Target: a lattice parameter c of 5.392 Å (tolerance 0.030 Å) for ZnO (wurtzite), adjusted through the share of Zn replaced by Cd. Method: SevenNet-0+D3(BJ), SevenNet 0.13.0. The computed settings are restricted to 0, 33.3, 66.7, 83.3 and 100 %.

At 100 %, the first calculation yields 5.799 Å. A value that is too high at the very end of the range leaves only the settings on one side to be tried, and the search accordingly moved to 66.7 %, where the result was 5.578 Å. The last two results, connected by a straight line, meet the target at about 39 %. At 33.3 %, the closest available setting, the result is 5.407 Å. This meets the target within the tolerance, so the search terminates.

All runs are summarized in the table below, in the sequence in which they were carried out.

```json
[
  {"share replaced (%)": 100, "c (Å)": 5.799},
  {"share replaced (%)": 66.7, "c (Å)": 5.578},
  {"share replaced (%)": 33.3, "c (Å)": 5.407}
]
```